Here we search for the pressure that gives ZnSnS2 (P-6m2) a minimum direct gap of 1.098 eV, within 0.020 eV. Each run is a calculation with HSE06@PBE in GPAW. A different method, rev-vdW-DF2, was used earlier to relax the crystal structures. We can only run the calculations at the following settings: 0, 0.5, 1 and 1.5 GPa. Values in between are not available.

The first run, at 0 GPa, gives 1.301 eV.

Here is what we know so far: the first run used the end of the range, and its value is too high. The remaining settings all lie on one side of it. Trying 0.5 GPa next, we get 1.102 eV.

Good, that lies within the tolerance of the target value. The search ends here.